YBe2N2Cl (P-6m2): search over biaxial strain in the (0001) plane for a target band gap

I am searching for the biaxial strain in the (0001) plane that brings the band gap of YBe2N2Cl (P-6m2) to 0.64 eV, within 0.03 eV. Each run is an LDA calculation in Elk. The crystal structures had been relaxed with PBE before these calculations. My runs have to be done at one of -1.6, -0.8, 0, +0.8 and +1.6 %.

Run 1 at +0.8 %: 1.08 eV.
The value is above the target. To find out which way to move, I ran +1.6 %, which gives 1.22 eV.
Drawing a straight line through the last two points puts the target near -1.71 %. At -1.6 %, the nearest available, the result is 0.64 eV.
That matches 0.64 eV within tolerance. Done.